Our goal here is a lattice parameter b of 6.42 Å for GaInS2 (single layer), within 0.01 Å. We vary the share of S replaced by Se and calculate each setting with PET-OMAD-S in UPET 0.3.1. We can only run calculations at 0, 25, 50, 75 and 100 %, so those are the settings we have to work with.

We begin with 75 %, which gives 6.63 Å. We need a lower value but can't tell the direction from one run, so we check 100 %. It gives 6.71 Å. A straight line through our last two results says about 9 %. We pick 0 %, the setting nearest to it, and get 6.42 Å. Close enough: the result sits within the tolerance, so the search ends here.